The task is to find the biaxial strain in the (0001) plane at which MgCd2S3 (P3m1) has a minimum direct gap of 3.004 eV, within 0.010 eV. The runs use GLLB-SC in GPAW 26.7.0. The crystal structures were relaxed beforehand with another method, PBEsol. Results can be obtained for 0, +1.2, +2.4 and +3.6 %, and for no other settings.

To begin, 0 % is tried, giving 3.113 eV.
At the outermost setting the value was already too high. The remaining settings therefore all lie on one side, and +1.2 % comes next, giving 3.096 eV.
Right direction, too short a step: +2.4 % is tried next and gives 3.006 eV.
That result is close enough to the target of 3.004 eV, and the search stops after three runs.